Crystals of space group P6/mmm selected by their elastic constant C13

We ask which of 11 crystals of space group P6/mmm has an elastic constant C13 of 31.2 GPa, within 5.0 GPa. The elastic constant C13 is calculated with SevenNet-0 in SevenNet 0.13.0, one candidate at a time. Earlier calculations give the formation energy of each candidate, as listed in the following table.

```
candidate  formation energy (eV/atom)
NaPt3C                         0.0411
CdFe                           0.3717
LaLuRh6B4                     -0.7125
NaAlPt3                       -0.6249
TiB2                          -1.0961
SrScCu10                      -0.0944
ThNi2H2                       -0.4174
InBi2                          0.0127
Zn4CuRu                       -0.0882
Pb2Bi                          0.0414
Mn3ZnGe2                      -0.0285
```

Among crystals of space group P6/mmm, a higher formation energy has mostly gone together with a lower elastic constant C13 in earlier results, and the search makes use of this.

Starting with ThNi2H2, we obtain an elastic constant C13 of 80.0 GPa. Being above the target, this result leads us to InBi2, which has a higher formation energy of 0.0127 eV/atom. The calculation returns 31.1 GPa. This crystal is therefore the one being looked for, and the search stops.